A search among crystals that contain gallium for a given band gap

We look among 10 crystals that contain gallium for one with a band gap of 2.009 eV, within 0.100 eV. The band gap is calculated for one candidate at a time, with optB86b-vdW in VASP 6.6.1.

Earlier calculations give the formation energy of each candidate:

| candidate | formation energy (eV/atom) |
|---|---|
| Al3Ga3WO12 (R3) | -2.495 |
| Al2Ga2Sb2PN (P2) | -0.172 |
| Ga3AlAs4 (P3m1) | -0.344 |
| Ga2Pt (antifluorite) | -0.552 |
| AlGaSbN (P222_1) | -0.154 |
| Al2GaAg3S6 (P31m) | -0.721 |
| Ga3In3WO12 (R3) | -1.934 |
| Sc3Ga3WO12 (R3) | -2.763 |
| Mn3GaCo3Pb (P4mm) | 0.194 |
| GaInTe2 (I4/mcm) | -0.293 |

For crystals that contain gallium, formation energy and band gap mostly move in opposite directions in earlier results. A higher formation energy therefore suggests a smaller band gap.

First, Al2Ga2Sb2PN: the band gap is 0.000 eV. Since the value is too low, we try Ga3In3WO12. Its formation energy of -1.934 eV/atom is lower. The result is 2.050 eV. This is the crystal sought. In total, two runs were made.